We sought the thickness of a film with (010) faces at which the electron affinity of ZnCdHg2S4 (Cm) reaches 4.63 eV, within 0.03 eV, using PBE+D4 calculations in CP2K. All calculations were performed on structures relaxed beforehand with PBE. Only the settings 4.1, 6.2, 8.2 and 10.3 Å are accessible in the present set of runs.

Our initial setting of 10.3 Å gives 4.71 eV.

8.2 Å was tried next, because the first run, made at the end of the range of settings, gave a value that was too high and left candidates on one side only. It gave 4.62 eV.

No further settings were tried, as this value falls within the tolerance. The search thus required two runs.